## CdPbTeSe (R3m): adjusting share of Se replaced by S to reach a set density

To find the share of Se replaced by S at which the density of CdPbTeSe (R3m) comes to 7.414 g/cm³ within 0.010 g/cm³, we ran SevenNet-0 calculations in SevenNet 0.13.0. Only the settings 0, 33.3, 66.7 and 100 % were available for the runs.

We started at 0 %, which gave 7.511 g/cm³. After the first run at the end of the range gave too high a value, the only settings left were on one side of it. We ran 33.3 % next. The result was 7.421 g/cm³. With that, the target was met and the search was closed.